### Tuning the band gap of BaTiO3 (Amm2) by strain along [010] under uniaxial stress

Search over strain along [010] under uniaxial stress for BaTiO3 (Amm2). Goal: band gap = 2.44 eV within 0.01 eV. Runs: LDA, PySCF. Geometry from a prior relaxation with PBE. Runs are available only at 0, +1, +2 and +3 %.

Start at 0 %. Result: 2.23 eV. Result of the first run is below the target. That run already sat at the limit of the range, so the search can only move one way. +2 % gives 2.37 eV. From a linear fit to the last two runs, target near +3.0 %. Closest setting +3 % gives 2.44 eV. This is within the tolerance around the target of 2.44 eV, so the search ends here after three runs.